## A target density of states near the Fermi level among crystals that contain cobalt

Which of 9 crystals that contain cobalt has a density of states near the Fermi level of 0.508 states/eV per atom, within 0.030 states/eV per atom? We calculate the density of states near the Fermi level for one candidate at a time with PBE in CP2K.

The table below shows the mean nearest-neighbour distance of each candidate, as found in earlier calculations.

| candidate | structure | mean nearest-neighbour distance (Å) |
|---|---|---|
| Al3CoCu2 | Fmm2 | 2.4478 |
| ZrCo2Si2 | I4/mmm | 2.3727 |
| Co2Pt2Si3Ge | Pm | 2.3357 |
| TiCoPtRu | Pmmm | 2.6484 |
| CoNi2Ge6 | I4/mmm | 2.4822 |
| Hf6CoBi2 | P-62m | 2.8417 |
| CoNi2Sn6 | I4/mmm | 2.7291 |
| CoNi2Si6 | I4/mmm | 2.3252 |
| Ta2CoCu | Amm2 | 2.5572 |

Earlier results on crystals that contain cobalt show mean nearest-neighbour distance and density of states near the Fermi level rising together in most cases. So a larger mean nearest-neighbour distance points to a higher density of states near the Fermi level. We start with TiCoPtRu, which gives 1.012 states/eV per atom. That is too high. So we take a crystal with a smaller mean nearest-neighbour distance: Co2Pt2Si3Ge, at 2.3357 Å. It gives 0.201 states/eV per atom. A straight line through the last two results puts the target at a mean nearest-neighbour distance of about 2.4541 Å. The closest remaining candidate is Al3CoCu2, at 2.4478 Å. It gives 0.525 states/eV per atom. The target was 0.508 states/eV per atom, and this crystal meets it. We stop after three runs.